## Crystals that contain sulfur screened by band gap

Among 11 crystals that contain sulfur, one with a band gap of 2.625 eV, within 0.060 eV, was sought. Each candidate was calculated in turn with revPBE+D3(BJ) in GPAW.

The table below lists the volume per atom of the candidates, taken from earlier calculations.

```
candidate	structure	volume per atom (Å³)
Zn2TeS	P-4m2	23.107
Be4SeS3	P-43m	14.397
RbLuS2	R-3m	25.471
Ga4SeS3	P3m1	21.910
CsLuS2	R-3m	27.162
In4SeS3	P3m1	26.392
MgS	rock salt	16.744
Al4Se3S	P3m1	22.971
ZnS	zinc blende	19.189
Al2SeS	P-6m2	22.232
CdS	zinc blende	24.690
```

Candidates were chosen using a trend seen in earlier results for crystals that contain sulfur, where a larger volume per atom mostly came with a smaller band gap. The first calculation, for Zn2TeS, gave a band gap of 1.125 eV. Since the value was too low, Be4SeS3 was calculated next, as its volume per atom of 14.397 Å³ was smaller. The result was 2.596 eV. This crystal satisfied the target within the tolerance, and no further candidates were checked.